Target: a volume per atom of 18.8 Å³, within 0.6 Å³, among 14 crystals of space group Imm2. Each candidate is calculated in turn with r2SCAN+rVV10 in VASP 6.6.1. The mean atomic mass of every candidate is already known and is listed below.

| candidate | mean atomic mass (u) |
|---|---|
| LuYGaN3 | 62.6 |
| WMo3Se2S6 | 68.5 |
| AlIn2SbAs2 | 88.0 |
| NbMo3S8 | 53.1 |
| AlGaTeS2 | 57.7 |
| TaMo3Te8 | 124.1 |
| AlGa2As2N | 55.0 |
| ReMo3S8 | 60.9 |
| Ga2InSbP2 | 73.0 |
| SiSn8C | 99.0 |
| ZrSi4Ge2C3 | 38.5 |
| Si4Ge2SnC3 | 41.2 |
| Al2GaBi3 | 125.1 |
| SiGe8C | 62.1 |

Earlier results for crystals of space group Imm2 show that those with a higher mean atomic mass mostly have a larger volume per atom. This guides the choice of candidates.

1. Run 1: SiSn8C, with 29.0 Å³.
2. Next, NbMo3S8, picked for its lower mean atomic mass of 53.1 u because the last value was too high. It returns 18.4 Å³.

Target of 18.8 Å³ met. This crystal is the one the search was after.